## Target mean nearest-neighbour distance of LaHg2 (P6/mmm): search over the biaxial strain in the (0001) plane

We search for the biaxial strain in the (0001) plane that gives LaHg2 (P6/mmm) a mean nearest-neighbour distance of 3.03 Å within 0.01 Å. The mean nearest-neighbour distance is calculated with r2SCAN in VASP 6.6.1. Only the settings -3, -2, -1 and 0 % are available for calculation.

Starting at 0 %, the result is 3.07 Å. The search has so far given a value that is too high. We used the fact that stretching a crystal usually moves its atoms apart to choose the next setting. That setting is -2 %. The result is 3.03 Å. This result matches the target of 3.03 Å within the tolerance. The search ends here, after two runs.